# A search over the pressure for a given bulk modulus of Na2Se (antifluorite)

We wanted to find the pressure at which the bulk modulus of Na2Se (antifluorite) came to 33 GPa, within 1 GPa, and answered this with PBEsol calculations in Quantum ESPRESSO. Only 0, 0.5, 1 and 2 GPa were open to calculation, so the answer had to be chosen from among these values.

A first run was made at 0 GPa. It gave 26 GPa. With the first run at the end of the available range and its result too low, every remaining candidate lay on one side. We took 0.5 GPa next and obtained 28 GPa.

The linear estimate from the last two runs was about 1.75 GPa. The closest setting available was 2 GPa, and it gave 34 GPa. The result was close enough to 33 GPa, within the tolerance, and the search stopped here.